Calculations with PET-OMat-S, performed in UPET, are used to find the biaxial strain in the (001) plane at which TbNi4Si (Cmmm) has a strain normal to the plane of 0.722 %, allowing a deviation of 0.070 %. Calculations are available only at the settings -1, -0.5, +0.5 and +1 %.

At -0.5 %, the first calculation yields 0.359 %. At this stage the value was too low. It is known that a crystal that is stretched in a plane usually gets thinner across it. The search therefore turned to -1 %, and the result was 0.734 %. That result is within the tolerance, and the search is complete after two runs. An interpolation between the calculated points places the exact value of 0.722 % at roughly -0.984 %.